**Finding the biaxial strain in the (0001) plane at which YSc2N3 (P-3m1) reached the mean nearest-neighbour distance we wanted**

We wanted to find the biaxial strain in the (0001) plane at which YSc2N3 (P-3m1) had a mean nearest-neighbour distance of 2.2783 Å, give or take 0.0010 Å. For that we ran PBE in Quantum ESPRESSO 7.5. Only the settings -2.4, -1.6, -0.8 and 0 % are admissible for the calculations.

We started at 0 % and got 2.3085 Å.

Since stretching a crystal usually moves its atoms apart, and our value was too high, we went to -0.8 % next. It came out at 2.2986 Å.

From the last two runs, a linear estimate gave about -2.44 %. We could not run exactly there, so we took -2.4 % and got 2.2789 Å.

That was within the tolerance, so we stopped there.